## Searching crystals of space group R-3 that contain fluorine for a wanted minimum direct gap

We're looking through 10 crystals of space group R-3 that contain fluorine for a minimum direct gap of 2.1 eV, with a tolerance of 0.1 eV. The minimum direct gap of each candidate is calculated with PBEsol in VASP as we go.

From earlier calculations we already know the volume per atom of each candidate:

| candidate | volume per atom (Å³) |
|---|---|
| CaPdF6 | 14.32 |
| TlAsF6 | 15.34 |
| KAsF6 | 14.26 |
| RbSbF6 | 16.49 |
| KBrF6 | 15.14 |
| LiVF3 | 10.14 |
| CdPdF6 | 13.56 |
| MgPdF6 | 12.08 |
| RbAsF6 | 15.41 |
| CsAsF6 | 17.14 |

Going by earlier results for crystals of space group R-3 that contain fluorine, those whose volume per atom is larger mostly have a minimum direct gap that is larger. That steers the next pick.

The first candidate is KAsF6, and it gives 5.1 eV.

The result exceeds the target, and the search turns to a smaller volume per atom. The choice is LiVF3, at 10.14 Å³, which yields 2.1 eV.

This is the crystal that meets 2.1 eV, and we stop.